Runs with Stillinger-Weber in LAMMPS 22 Jul 2025 were used to locate the share of Zn replaced by Cd at which the Debye temperature of Zn5Te2Se2S (Cm) equals 241.8 K to within 3.0 K. We can run the calculations at 0, 20, 60 and 80 % and at no other setting.

Starting at 20 %, the result is 278.0 K. Too high, and one result says nothing about the direction. The next run, at 60 %, gives 242.0 K. This is close enough to 241.8 K, and the search ends after two runs.